Searching crystals that contain antimony for a given effective hole mass

Consider 9 crystals that contain antimony. Using r2SCAN+D3(BJ) in the unnamed code, we calculate the effective hole mass candidate by candidate until one reaches 1.9 mₑ within 0.1 mₑ. The table below lists, for each candidate, the band gap obtained in earlier calculations.

```
candidate   structure  band gap (eV)
In2SbBr            Cm           0.69
Sb6Te4Se4S         Cm           0.38
NbSbS4            I-4           0.62
InSbS            C2/m           1.15
Ta3SbO10         Pmm2           2.11
BiSbSe2S         P2/m           0.33
B6Sb5P           P31m           0.94
Ga4GeSb2Te      I-42m           0.58
Ga2SbBr            Cm           0.94
```

To guide the choice, we use what earlier results for crystals that contain antimony show, namely that a larger band gap usually comes with a larger effective hole mass.

1. The search opens with NbSbS4, whose effective hole mass is 0.5 mₑ.
2. That falls short, so we pick a candidate with a larger band gap, namely Ta3SbO10 (2.11 eV), which yields 1.9 mₑ.

The result meets the condition, so this is the crystal sought, found after two runs.